Using GLLB-SC in GPAW, I searched 14 crystals that contain oxygen for a minimum direct gap of 3.96 eV, within 0.20 eV, one calculation at a time. The structures themselves come from an earlier relaxation with PBEsol. The table gives the mean atomic mass of each candidate, which I knew beforehand:

```
candidate  structure  mean atomic mass (u)
Mg3B2O6         Pnnm                    17
ScAlO3           R3m                    24
HfTiO4        I4_1md                    48
HfTiO4          Pmma                    48
AlCuO2      P6_3/mmc                    31
ZnSiO3          Imm2                    28
YAgO2       P6_3/mmc                    57
HfSn3O8        I-42m                    55
HfSO           P2_13                    76
NaTlO2          R-3m                    65
Ca4Sb2O       I4/mmm                    60
TiO2           Fd-3m                    27
AlInO3      P6_3/mmc                    38
MgGa2O4       spinel                    33
```

Among crystals that contain oxygen, earlier results suggest that a higher mean atomic mass mostly goes with a smaller minimum direct gap. That gave me a way to choose.

1. The search opens with Mg3B2O6, whose minimum direct gap turns out to be 9.49 eV.
2. The value is too high, so the next candidate has a higher mean atomic mass: NaTlO2, at 65 u, giving 2.21 eV.
3. A straight line through the last two results puts the target at a mean atomic mass of about 53 u. Of the remaining candidates, HfSn3O8 comes nearest (55 u), and it gives 4.01 eV.

So HfSn3O8 it is, with 4.01 eV. That took three runs.